# Choice of biaxial strain in the (001) plane for a set minimum direct gap of Al4N3F3 (C2)

The question is at which biaxial strain in the (001) plane the minimum direct gap of Al4N3F3 (C2) reaches 3.165 eV, within 0.010 eV. Calculations with PBE in GPAW answer it. Only the settings -2, -1, 0, +1 and +2 % are available for runs.

A first calculation at +2 % yields 2.939 eV.

The first setting tried was the outermost one available. The value it produced was too low. Only one direction is left open. The next run uses 0 % and returns 3.079 eV.

Drawing a straight line through the last two results gives about -1.2 %. The closest setting available is -1 %. It yields 3.142 eV.

More of the same change is needed. At -2 % the value is 3.197 eV.

The settings -2 % and -1 % are neighbours among those available. The target of 3.165 eV lies between their results. Neither result is within the tolerance. The closer of the two is -1 %, with 3.142 eV. A straight line between the two results reaches the target at about -1.4 %.